Task: among 11 crystals of two elements, find one with a maximum zone-centre phonon frequency without LO shift of 273.2 cm⁻¹, within 10.0 cm⁻¹. Method: revTPSS. Program: VASP. One candidate per run. For each candidate, earlier calculations provide the volume per atom. These values are listed below.

```
candidate    structure  volume per atom (Å³)
ZrN          rock salt                  12.0
InAs       zinc blende                  28.7
BaF2          fluorite                  20.2
NbMo2           I4/mmm                  16.3
SiGe       zinc blende                  21.5
TiBe         CsCl type                  12.4
AlN           wurtzite                  10.5
CoPt         CsCl type                  13.2
TiC          rock salt                  10.1
PbS          rock salt                  26.3
BeNi         CsCl type                   8.6
```

The choice uses a trend seen before in crystals of two elements. Crystals of this kind with a larger volume per atom mostly have a lower maximum zone-centre phonon frequency without LO shift.

The search starts with TiC. Result: 554.5 cm⁻¹.

This is too high. The next choice is BaF2, whose volume per atom is larger, at 20.2 Å³. It gives 243.4 cm⁻¹.

This is too low. The next choice is NbMo2, whose volume per atom is smaller, at 16.3 Å³. It gives 268.8 cm⁻¹.

The result is within the tolerance. This crystal is the answer. The search took three runs.